The density of Ti2TaNbAl12 (Pmmm) as a function of strain along [100] under uniaxial stress

To pin down the strain along [100] under uniaxial stress at which Ti2TaNbAl12 (Pmmm) had a density of 4.55 g/cm³, within 0.01 g/cm³, a series of r2SCAN runs was made in VASP. Only a fixed set of settings was available for the simulations: -2, -1, 0, +1 and +2 %.

A first calculation at -1 % yielded 4.62 g/cm³. With the current value too high, the search drew on a basic fact: stretching a crystal usually lowers its density. Following it, the next run was made at 0 % and gave 4.60 g/cm³. Fitting a straight line to the last two runs gave an estimate of about +2.5 %. The closest available setting was +2 %, and it yielded 4.55 g/cm³. The value was within the tolerance of the target, which ended the search after three runs.